**Adjusting the share of Os replaced by Ru to reach a required density of OsSi (CsCl type)**

For OsSi (CsCl type), the share of Os replaced by Ru is sought at which the density comes to 8.6 g/cm³ (within 0.3 g/cm³). Calculations with PBEsol in VASP were used for this. The available settings are limited to 0, 25, 50, 75 and 100 %.

The initial run was done at 0 % and yields 14.3 g/cm³.

25 % was taken next, giving 12.9 g/cm³. This follows because the first run, made at an extreme setting, was too high, so only settings on one side were left.

The direction was correct but the step was too short. At 75 %, further along, 10.1 g/cm³ is obtained.

The last step went the right way but not far enough, so 100 % is tried next. It gives 8.7 g/cm³.

The result is close enough to the target of 8.6 g/cm³, and four runs were needed in total.